Problem: which of 10 crystals that contain germanium has a maximum zone-centre phonon frequency without LO shift of 288.8 cm⁻¹ within 6.0 cm⁻¹? The maximum zone-centre phonon frequency without LO shift is calculated one candidate at a time with rVV10 in Quantum ESPRESSO 7.5.

For each candidate, the mean nearest-neighbour distance is available from earlier calculations. The values are these:

```json
[
  {"candidate": "Sc2Ge2Te5 (P-3m1)", "mean nearest-neighbour distance (Å)": 2.958},
  {"candidate": "TaGe (zinc blende)", "mean nearest-neighbour distance (Å)": 2.544},
  {"candidate": "Ge2Sb2Te5 (P-3m1)", "mean nearest-neighbour distance (Å)": 3.044},
  {"candidate": "GeBi4Te7 (P-3m1)", "mean nearest-neighbour distance (Å)": 3.123},
  {"candidate": "SiGe (zinc blende)", "mean nearest-neighbour distance (Å)": 2.429},
  {"candidate": "Ge2SeS (Pmn2_1)", "mean nearest-neighbour distance (Å)": 2.542},
  {"candidate": "Au2Ge2Te5 (P-3m1)", "mean nearest-neighbour distance (Å)": 2.961},
  {"candidate": "GeBi2Te4 (R-3m)", "mean nearest-neighbour distance (Å)": 3.094},
  {"candidate": "GeSb2S4 (R3m)", "mean nearest-neighbour distance (Å)": 2.692},
  {"candidate": "Y2Ge2Te5 (P-3m1)", "mean nearest-neighbour distance (Å)": 3.034}
]
```

The choice is guided by earlier results for crystals that contain germanium, in which a larger mean nearest-neighbour distance was mostly accompanied by a lower maximum zone-centre phonon frequency without LO shift.

GeSb2S4 is calculated first. Its maximum zone-centre phonon frequency without LO shift is 278.4 cm⁻¹.

The result falls short of the target. The next candidate has a smaller mean nearest-neighbour distance: TaGe (2.544 Å), giving 234.2 cm⁻¹.

The result for TaGe moved away from the target, contrary to the rule of thumb, so the mean nearest-neighbour distance does not determine the outcome alone. The search continues. Since the value lies below the target, SiGe is chosen for its smaller mean nearest-neighbour distance of 2.429 Å. It yields 398.3 cm⁻¹.

A straight line through the last two results puts the target at a mean nearest-neighbour distance of about 2.506 Å. Of the crystals left, Ge2SeS comes nearest, with 2.542 Å, and gives 287.1 cm⁻¹.

This crystal is the one sought, and the search ends after four runs.